The goal is the biaxial strain in the (100) plane at which Fe4Co3Pt (P4/mmm) has a volume per atom of 12.235 Å³, to within 0.006 Å³. Each run uses PET-OMat-S in UPET. The available settings are -2, -1, 0, +1 and +2 %. No others can be computed.

A first calculation at 0 % gives 12.197 Å³.

So far the result is too low. We know that stretching a crystal usually gives it more volume. That points to +1 %, which gives 12.231 Å³. That is within the tolerance, so no further run is needed. Total: two runs.